This search looks among 15 crystals that contain yttrium for one with an elastic constant C11 of 40.5 GPa, within 10.0 GPa. Candidates are calculated one by one with LDA in VASP.

The mean nearest-neighbour distance of every candidate is known from earlier calculations. We list them below.

```
candidate    structure  mean nearest-neighbour distance (Å)
Y3InN4           Pm-3m                                 2.39
YInAg2S4           I-4                                 2.47
YAl3O6              R3                                 1.89
YNi2       cubic Laves                                 2.61
YScGaN3           P3m1                                 2.22
YInAg2Se4          I-4                                 2.59
LaY3Se4          Pm-3m                                 2.87
Y3GaN4            R-3m                                 2.32
Li2Y       cubic Laves                                 3.01
YPt2       cubic Laves                                 2.82
YAg3C            Pm-3m                                 2.35
Y4AsPS3          P-6m2                                 2.69
NaYSe2            R-3m                                 2.85
YRh          CsCl type                                 2.90
Y3InN4            R-3m                                 2.38
```

Among crystals that contain yttrium, a larger mean nearest-neighbour distance mostly goes with a lower elastic constant C11. This follows from earlier results and guides the search.

For YRh, the first candidate, the calculated elastic constant C11 is 175.9 GPa. This is too high, so the next candidate has a larger mean nearest-neighbour distance: Li2Y, with 3.01 Å. It gives 43.0 GPa. The value fits the target within the tolerance. The search ends after two runs.